## Finding a match in density of states near the Fermi level among crystals that contain cobalt

The goal is to find, among 9 crystals that contain cobalt, a crystal whose density of states near the Fermi level is 0.692 states/eV per atom to within 0.050 states/eV per atom. The density of states near the Fermi level was computed with AM05 in VASP, candidate by candidate.

These are the candidates, along with their mean atomic mass, which is already known:

| candidate | structure | mean atomic mass (u) |
|---|---|---|
| CoNiB2 | P4/mmm | 34.8 |
| ZnCoTe2 | P-3m1 | 94.9 |
| CoPt2Si6 | I4/mmm | 68.6 |
| TiCoGe2 | Pmn2_1 | 63.0 |
| In2Co | P4/mmm | 96.2 |
| Al6CoNi3 | P3m1 | 39.7 |
| GaFe2Co | F-43m | 60.1 |
| CoNi2Ru | F-43m | 69.3 |
| CoPt | CsCl type | 127.0 |

Among crystals that contain cobalt, the earlier data show mean atomic mass and density of states near the Fermi level mostly rising together: a higher mean atomic mass usually means a higher density of states near the Fermi level. The choice of candidates follows that.

I started with CoPt, which gives 1.748 states/eV per atom.

Too high. Moving to a lower mean atomic mass, the next candidate is CoPt2Si6 (68.6 u), which gives 0.162 states/eV per atom.

From the last two results, a linear estimate gives a mean atomic mass of about 88.1 u. Of the remaining crystals, ZnCoTe2 is nearest with 94.9 u. Its result is 0.686 states/eV per atom.

It's within the tolerance, so this is the one. Total: three runs.